For NiAuSn8 (C222), we search for the biaxial strain in the (001) plane that brings the mean nearest-neighbour distance to 2.672 Å, accepting any result within 0.002 Å. All runs use LDA in the unnamed code. Runs are available at -2, -1, 0, +1 and +2 % and at no other settings.

Starting at 0 %, we get a result of 2.687 Å. The value obtained so far is too high. Since stretching a crystal usually moves its atoms apart, the next run uses -2 %, which gives 2.671 Å. The result is close enough to the target of 2.672 Å, and no further runs are needed. An interpolation between the runs suggests that the value would be exactly 2.672 Å at about -1.87 %.